Screening crystals that contain chlorine for a target minimum direct gap

Out of 8 crystals that contain chlorine, I want one whose minimum direct gap comes to 3.146 eV within 0.100 eV. The calculations use GLLB-SC in GPAW, and I do them for one candidate at a time. Before these calculations, all structures had been relaxed with PBE+D3(BJ).

For each candidate I already have the mean atomic mass:

| candidate | structure | mean atomic mass (u) |
|---|---|---|
| CaMgPCl | R3m | 32.70 |
| AuCl | P4_2/ncm | 116.21 |
| Mg2BrCl3 | P3m1 | 39.14 |
| MgCdCl4 | P2/c | 46.42 |
| HfTiN2Cl2 | Pmm2 | 54.21 |
| ZrHfI4Cl4 | P2 | 91.91 |
| ZnCdCl4 | C2/m | 53.27 |
| HfCl4 | P2/c | 64.06 |

Earlier results for crystals that contain chlorine show that those with a higher mean atomic mass mostly have a smaller minimum direct gap. This relation guides the choice among the candidates.

The first candidate is Mg2BrCl3, with a minimum direct gap of 7.933 eV.

The value lies above the target, which points to a higher mean atomic mass. The next candidate is AuCl, with 116.21 u, and it yields 3.079 eV.

That matches the target of 3.146 eV, and the search ends after two runs.